The target is an effective hole mass of 1.82 mₑ, within 0.06 mₑ, and the candidates are 9 crystals that contain silicon. Calculations with PBEsol in VASP are run for one candidate after another. For each candidate, the band gap is already known from previous calculations and is listed below.

\begin{tabular}{lr}
\hline
candidate & band gap (eV) \\
\hline
Sc2Si3N4O3 (P-42\_1m) & 2.355 \\
HfSi3O8 (P3m1) & 4.596 \\
Zn4SiS6 (Cc) & 1.605 \\
YScSi2O7 (C2) & 4.720 \\
BeAl2SiAs4 (I-42m) & 1.046 \\
SiSn3O8 (Pmmm) & 1.067 \\
HfCdSi2O7 (C2) & 3.651 \\
Mg4SiGe3N8 (P1) & 3.122 \\
SiGe4SnN8 (C2/m) & 1.464 \\
\hline
\end{tabular}

Earlier results for crystals that contain silicon show that those with a larger band gap mostly have a larger effective hole mass. The next candidate is chosen with this in mind.

1. The first candidate is BeAl2SiAs4, with a calculated effective hole mass of 0.23 mₑ.
2. Because the value is too low, the search turns to YScSi2O7, which has a larger band gap (4.720 eV). The calculation gives 2.35 mₑ.
3. The last two results, joined by a straight line, meet the target at a band gap of about 3.801 eV. Of the remaining crystals, HfCdSi2O7 (3.651 eV) is closest. It gives 2.13 mₑ.
4. From the last two points, a straight line predicts a band gap of roughly 2.145 eV. The nearest remaining crystal is Sc2Si3N4O3, with 2.355 eV. It yields 1.86 mₑ.

This value matches 1.82 mₑ within the tolerance, so this crystal is the one that was looked for.